### Matching a wanted effective hole mass among crystals that contain arsenic

The task: find among 10 crystals that contain arsenic one whose effective hole mass is 0.284 mₑ, within 0.050 mₑ. I worked through the candidates one at a time with PBEsol in Quantum ESPRESSO.

I started from earlier calculations, which provide the band gap of every candidate, as listed below.

| candidate | structure | band gap (eV) |
|---|---|---|
| AlGa4As3P2 | R3m | 0.87 |
| TaRuAs | half-Heusler | 0.54 |
| Al2AsP | I-42d | 1.36 |
| CsRbAs2O4 | Pmc2_1 | 3.72 |
| Cs4MnAs2Cl12 | R-3m | 1.70 |
| ZnSiAsP | Cc | 1.02 |
| Al2In2Sb3As | Pmm2 | 0.31 |
| Fe4Sb3AsS4 | P1 | 0.54 |
| Al3Ga3AsP5 | Cm | 1.33 |
| AlGa2AsP2 | Cm | 1.35 |

For crystals that contain arsenic, earlier results show a clear tendency: a larger band gap mostly comes with a larger effective hole mass. I let this guide the choice.

First up is AlGa4As3P2, with an effective hole mass of 0.157 mₑ.

The value is too low, so the next candidate has a larger band gap: ZnSiAsP, at 1.02 eV, giving 0.210 mₑ.

The result is below the target, so I picked Al3Ga3AsP5, whose band gap is larger at 1.33 eV. It gives 0.253 mₑ.

This crystal fits the target of 0.284 mₑ, and I stopped there after three runs.